Al8SiCS2N4 (Amm2): volume per atom against strain along [100] under uniaxial stress

At which strain along [100] under uniaxial stress does the volume per atom of Al8SiCS2N4 (Amm2) reach 13.70 Å³, to within 0.01 Å³? Calculations with MACE-MPA-0 in MACE 0.3.16 answer this. The choice is restricted to -4.5, -3, -1.5 and 0 %.

A first run is made at 0 %. It gives 13.92 Å³. The value so far is too high. Since stretching a crystal usually gives it more volume, the next setting is -1.5 %, on the side this points to. It gives 13.85 Å³. The last two runs, joined by a straight line, point to about -4.7 %. The run is made at -4.5 %, the nearest setting, and gives 13.70 Å³. The result is within the tolerance. The search is complete after three runs.